For Si4GeSn3 (P2), we look for the share of Si replaced by Bi that gives a lattice parameter c of 6.1100 Å within 0.0200 Å. The lattice parameter c is calculated with PBE, using CP2K 2026.2. Runs can be done at 0, 6.25, 12.5 and 25 %, and at no other setting.

The first setting tried is 0 %, which gives 5.9473 Å. The result of the first run, made at the edge of the range of settings, was below the target. This leaves settings on one side only. Of these, 12.5 % is run next, with the result 6.1165 Å. The result meets the target of 6.1100 Å within the tolerance. The search stops here. An interpolation between the runs places exactly 6.1100 Å at about 12.02 %.